# Searching crystals of two elements for a wanted density

Among 12 crystals of two elements, which one reaches a density of 5.733 g/cm³, to within 0.200 g/cm³? Candidates are calculated one by one with PET-OMat-S in UPET.

For all candidates the mean atomic mass is known in advance:

```
candidate            mean atomic mass (u)
TiAl3 (C2/m)                           32
Si9C (I-4)                             26
BAs (rock salt)                        43
NaN3 (R-3m)                            16
Sc5Ge3 (P6_3/mcm)                      55
BaRh2 (cubic Laves)                   114
NaS (P-62m)                            28
SnTe2 (Fd-3m)                         125
YC2 (I4/mmm)                           38
Ge5Pb3 (Pmm2)                         123
AlAg (P-3m1)                           67
La5Si3 (I4/mcm)                        97
```

For crystals of two elements, those whose mean atomic mass is higher have mostly had a density that is higher as well, according to earlier results. That guides which candidate comes next.

NaS is calculated first and gives 1.993 g/cm³.

Too low, so I pick La5Si3, whose mean atomic mass is higher at 97 u. Its result is 5.788 g/cm³.

The search is complete after two runs, since this crystal is the one that was looked for.